**Which of the crystals that contain nitrogen has the wanted shear modulus**

The task is to find, among 15 crystals that contain nitrogen, one with a shear modulus of 127.7 GPa, to within 6.0 GPa. Each candidate is calculated separately with PET-OMat-S in UPET.

Earlier calculations give the formation energy for every candidate, as listed below.

```
candidate,formation energy (eV/atom)
HfNb2N3 (P2/m),-1.2276
Sc4GaN5 (C2/m),-1.5577
ScAl3In2N6 (Cm),-0.9246
ScGaInN3 (Imm2),-0.6655
Mn2In2N3Cl3 (P-6m2),-0.1524
In5BN6 (P31m),-0.0113
Al5In2N7 (I-4m2),-0.9675
GaB3SbN3 (R3m),-0.4268
BaNa2NCl (P4/mmm),-0.7809
Zr5Hf2CN6 (Cm),-1.7165
ScZr2InN4 (Cmmm),-1.2509
Ta2NbN3 (P-6m2),-0.9531
Ta5NbN6 (Cm),-1.1704
Ta7NbC2N2 (Pm),-0.7440
Y5P2N3 (R-3m),-1.5968
```

Earlier data on crystals that contain nitrogen show a tendency that helps here. Those with a higher formation energy mostly have a lower shear modulus, and the next candidate is chosen accordingly.

We begin with GaB3SbN3. Its shear modulus comes out as 36.5 GPa. The value is too low. A lower formation energy should help, so ScZr2InN4 (-1.2509 eV/atom) is next. Its result is 111.1 GPa. A linear estimate through the last two results gives a formation energy of about -1.4343 eV/atom. Next is Sc4GaN5, with -1.5577 eV/atom, the closest among the remaining candidates. The result is 123.6 GPa. That is within the tolerance of the target, and this crystal is the one we wanted.